This memo reports a search among 11 crystals that contain copper for one with an elastic constant C13 of 53.1 GPa, to within 4.0 GPa. Candidates are calculated one after another with MACE-MPA-0 using MACE 0.3.16.

Below are the candidates with their volume per atom, obtained in earlier calculations.

<table>
<tr><th>candidate</th><th>structure</th><th>volume per atom (Å³)</th></tr>
<tr><td>VCoCu</td><td>I4mm</td><td>11.99</td></tr>
<tr><td>CoCu</td><td>R-3m</td><td>11.45</td></tr>
<tr><td>HfZnCu2O4</td><td>P-3m1</td><td>13.12</td></tr>
<tr><td>Al3CuPt4</td><td>P3m1</td><td>14.86</td></tr>
<tr><td>Sc2InCuO4</td><td>P-6m2</td><td>13.82</td></tr>
<tr><td>CuAuSn2</td><td>P-6m2</td><td>21.61</td></tr>
<tr><td>ScAlCu2O4</td><td>P-3m1</td><td>11.75</td></tr>
<tr><td>In2Co3Cu3Ag3Pd</td><td>P3m1</td><td>16.71</td></tr>
<tr><td>TiCuAgW</td><td>P4mm</td><td>15.59</td></tr>
<tr><td>NbFeCo3Cu3</td><td>P-4m2</td><td>12.17</td></tr>
<tr><td>Ca2GaCuTe4</td><td>I-42m</td><td>36.37</td></tr>
</table>

For crystals that contain copper, earlier results link a larger volume per atom to a lower elastic constant C13 in most cases. The choice of candidates follows that trend.

A first calculation for VCoCu returns 127.9 GPa. That is too high, so a crystal with a larger volume per atom is next: CuAuSn2, with a volume per atom of 21.61 Å³. It gives 50.6 GPa. Target of 53.1 GPa met. This crystal is the one the search was after.